## Finding the biaxial strain in the (0001) plane at which LaCoO3 (R-3c) reaches a target volume per atom

Calculations with r2SCAN in VASP are used to find the biaxial strain in the (0001) plane at which the volume per atom of LaCoO3 (R-3c) equals 11.09 Å³ to within 0.01 Å³. Only the settings -1, -0.5, 0, +0.5 and +1 % were available for the runs.

At 0 %, the first run yields 11.03 Å³. It is known that stretching a crystal usually gives it more volume. With the present value too low, the next run therefore uses +0.5 %, which yields 11.09 Å³. Here the tolerance is met, and the search stops after two runs in total.